Locating the biaxial strain in the (0001) plane at which BaCaSb4O12 (P-31m) attains a target mean nearest-neighbour distance

This search seeks the biaxial strain in the (0001) plane for which BaCaSb4O12 (P-31m) has a mean nearest-neighbour distance of 2.0613 Å, with a tolerance of 0.0010 Å. Each run is a MACE-MPA-0+D3(BJ) calculation performed in MACE. Calculations are available only at the following settings: -1.6, -0.8, 0, +0.8 and +1.6 %.

The search begins at 0 %, where the result is 2.0730 Å. So far the value is too high. It is known that stretching a crystal usually moves its atoms apart. The search therefore moves to -1.6 %, and the result is 2.0614 Å. With this result inside the tolerance, the search is complete after two runs.